The task in this entry is to find, among 12 crystals of space group C2/m, one whose minimum direct gap is 4.397 eV within 0.100 eV. Each candidate is calculated separately with r2SCAN in GPAW 26.7.0.

The table below gives the known mean atomic mass of all candidates.

```
candidate    mean atomic mass (u)
Sc4InN5                        36
SiSn3O8                        43
Mg3Zn2Pb3S8                    68
AgPSe2                         74
Hf3SnO8                        65
In2Ge2O7                       44
ZrTiS4                         45
SiGe4                          64
La4Y2O9                        58
Ge5TeSe4                       81
ZnGe2O3                        43
ZrSi3O8                        25
```

The choice is guided by a trend seen earlier for crystals of space group C2/m. Where the mean atomic mass is higher, the minimum direct gap is mostly smaller. I start with Hf3SnO8 and obtain 3.430 eV. The result stays under the target, so the next candidate should have a lower mean atomic mass. For La4Y2O9, with 58 u, I get 4.359 eV. So this is the crystal the search was meant to find.